Problem: which of 14 crystals of space group C2 has a volume per atom of 26.42 Å³, within 0.70 Å³? The volume per atom is calculated with PBE in VASP 6.6.1, one candidate at a time.

Known in advance for every candidate: the mean atomic mass.

| candidate | mean atomic mass (u) |
|---|---|
| CuH8 | 8.0 |
| GaIn3As4 | 89.2 |
| AlGa3Sb4 | 90.4 |
| Al3Ga2P5 | 37.5 |
| Zn3S5 | 44.6 |
| Be3CdSe4 | 56.9 |
| B3P | 15.9 |
| Au4Rh5Ru7 | 125.6 |
| GaInO2 | 54.1 |
| HfSi2O6 | 36.7 |
| Cd2HgS3 | 86.9 |
| Al3B2As | 29.6 |
| Zn4Se3S | 66.3 |
| ZnS4 | 38.7 |

In earlier results for crystals of space group C2, the mean atomic mass and the volume per atom mostly rise together: a higher mean atomic mass, a larger volume per atom. This trend guides the search among the candidates. First candidate: Be3CdSe4, with 20.09 Å³. The last result is too low, so the next candidate has a higher mean atomic mass: Cd2HgS3, with 86.9 u. It gives 24.06 Å³. To raise the result, AlGa3Sb4 is taken next, with a higher mean atomic mass of 90.4 u. It gives 30.13 Å³. To lower the result, GaIn3As4 is taken next, with a lower mean atomic mass of 89.2 u. It gives 28.13 Å³. The search ends without a match. From the results so far and the rule that guided the search, the wanted crystal should have a mean atomic mass between 86.9 u and 89.2 u, but none of the untried candidates falls in that interval. The closest result was that of GaIn3As4, at 28.13 Å³.